**Shear modulus among crystals that contain indium**

Among 12 crystals that contain indium, find one with a shear modulus of 76.8 GPa to within 2.0 GPa. Each candidate needs its own PET-OMat-S calculation in UPET 0.3.1. We start from known values. Earlier calculations give the volume per atom listed here for each candidate.

```json
[
  {"candidate": "Sc2AlInN4", "structure": "Fmmm", "volume per atom (Å³)": 11.2},
  {"candidate": "InPd2Sn", "structure": "P4/mmm", "volume per atom (Å³)": 18.6},
  {"candidate": "AlIn2Sb3", "structure": "Imm2", "volume per atom (Å³)": 34.2},
  {"candidate": "Al5In2Sb5P2", "structure": "Cm", "volume per atom (Å³)": 28.7},
  {"candidate": "LaInAs", "structure": "I4_1md", "volume per atom (Å³)": 28.5},
  {"candidate": "Mn3In2Co3", "structure": "P-4m2", "volume per atom (Å³)": 14.3},
  {"candidate": "InMoO4", "structure": "Cmmm", "volume per atom (Å³)": 12.5},
  {"candidate": "ScZrInC", "structure": "P-6m2", "volume per atom (Å³)": 18.6},
  {"candidate": "Al2InSb2As", "structure": "I-4m2", "volume per atom (Å³)": 29.7},
  {"candidate": "YGaInP3", "structure": "C2/m", "volume per atom (Å³)": 20.8},
  {"candidate": "Al7InP8", "structure": "P-3m1", "volume per atom (Å³)": 16.9},
  {"candidate": "Al4In4P3N5", "structure": "Pm", "volume per atom (Å³)": 16.7}
]
```

For crystals that contain indium, earlier results link volume per atom and shear modulus. Where the volume per atom is larger, the shear modulus is mostly lower. That steers the search. The first candidate is AlIn2Sb3. Its shear modulus comes out at 20.2 GPa. The value falls short. We choose InPd2Sn next, since its volume per atom, 18.6 Å³, is smaller. It gives 18.1 GPa. So InPd2Sn moved us away from the target. The rule of thumb fails here, and the volume per atom is not the whole story. The search goes on. A smaller volume per atom should bring the value up. So we try InMoO4, at 12.5 Å³. The result is 76.5 GPa. That is the crystal we wanted. It took three runs.